Search among films that contain selenium for a given surface energy

The search covers 11 films that contain selenium and looks for a surface energy of 0.49 J/m² within 0.01 J/m². Each candidate is calculated in turn with PET-OMat-S+D3(BJ) in UPET 0.3.1.

Each candidate's mean nearest-neighbour distance, as obtained in earlier calculations, is given here.

| candidate | crystal structure | film | mean nearest-neighbour distance (Å) |
|---|---|---|---|
| CdSe(10-10) | wurtzite | 7.5 Å | 2.599 |
| Zn2CdSeS2(11-20) | P3m1 | 7.9 Å | 2.357 |
| MgZnSe2(11-20) | P3m1 | 8.2 Å | 2.451 |
| Cd4TeSeS2(010) | Cm | 10.7 Å | 2.569 |
| MgCdSe2(11-20) | P3m1 | 8.6 Å | 2.556 |
| Zn4SeS3(11-20) | P3m1 | 5.7 Å | 2.303 |
| InAgSe2(110) | I-42d | 4.3 Å | 2.564 |
| Zn4CdSe5(100) | I-4m2 | 4.0 Å | 2.414 |
| Zn3Cd2SeS4(11-20) | R3m | 4.0 Å | 2.342 |
| ZnHg2SeS2(11-20) | P3m1 | 8.3 Å | 2.437 |
| Cd5Te4Se(11-20) | R3m | 4.5 Å | 2.725 |

Among films that contain selenium, earlier results show that a larger mean nearest-neighbour distance mostly goes with a lower surface energy. This guides the choice of candidates.

1. The search starts with CdSe(10-10), whose surface energy comes out as 0.40 J/m².
2. To raise the result, MgZnSe2(11-20) is tried, with a smaller mean nearest-neighbour distance of 2.451 Å. It gives 0.52 J/m².
3. The result lies above the target, so the search moves to a larger mean nearest-neighbour distance. MgCdSe2(11-20), at 2.556 Å, gives 0.49 J/m².

With this crystal the target 0.49 J/m² is met, and the search ends after three runs.